Searching crystals that contain gallium for a chosen formation energy

This search goes through 13 crystals that contain gallium, calculating one formation energy at a time with MACE-MPA-0 in MACE 0.3.16, until one comes within 0.0600 eV/atom of -0.2795 eV/atom.

For each candidate we already have the volume per atom from previous calculations:

```
candidate      structure  volume per atom (Å³)
ZrZn2Ga           P4/mmm                 16.84
GaMoAs              I4mm                 15.35
Al2Ga2As3P            Pm                 22.94
AlGaIn2P4           Pmm2                 23.64
YAl4GaN6              C2                  9.80
AlGaIn6Te8          Amm2                 33.69
YAl2GaN4              Pm                 12.68
GaNi2As           Pmc2_1                 13.87
AlGa4Sb5             I-4                 29.82
ScAlGa2O6             R3                 10.12
GaBiO3              C2/m                 14.96
MgScGa      half-Heusler                 22.76
AlGaIn2S6          P-6m2                 21.21
```

For crystals that contain gallium, a larger volume per atom has mostly gone together with a higher formation energy in earlier results, and this helps us decide which candidate to try.

First, we calculate YAl2GaN4. The result is -1.1044 eV/atom. The value falls short of the target, so we go to a larger volume per atom. For MgScGa (volume per atom 22.76 Å³), the result is -0.2683 eV/atom. Since this is close enough to -0.2795 eV/atom, we have found the crystal and stop here after two runs.